# Looking through crystals that contain copper for a crystal of the right minimum optical phonon frequency

Out of 10 crystals that contain copper, which one has a minimum optical phonon frequency of 109 cm⁻¹, to within 3 cm⁻¹? I calculated the candidates one by one with r2SCAN in the unnamed plane-wave code. Here is the volume per atom for each candidate, taken from earlier calculations:

| candidate | volume per atom (Å³) |
|---|---|
| AlGaCu2S4 (I-4) | 18.471 |
| Al2CuPt (P3m1) | 14.437 |
| InCuTe2 (I-42d) | 30.318 |
| In7CuAu4 (P-43m) | 22.646 |
| Cu3AsS4 (I-42m) | 18.114 |
| TiCu (R-3m) | 14.222 |
| CuAg2PS4 (I-4) | 19.927 |
| MgCu2 (cubic Laves) | 14.046 |
| Al3CuAg (P3m1) | 16.073 |
| In2CuAsSe2 (I-4m2) | 25.892 |

Earlier results show that, for crystals that contain copper, those with a larger volume per atom mostly have a lower minimum optical phonon frequency. The choice of candidates follows this. Starting with InCuTe2, the calculated minimum optical phonon frequency is 51 cm⁻¹. Since the result is too low, I moved to a crystal with a smaller volume per atom, namely CuAg2PS4 (19.927 Å³), which gives 17 cm⁻¹. The result for CuAg2PS4 moved away from the target, against the rule of thumb, so the volume per atom is not the only thing that matters here. Since the result is too low, I moved to a crystal with a smaller volume per atom, namely MgCu2 (14.046 Å³), which gives 112 cm⁻¹. So this is the one, and the search ends after three runs.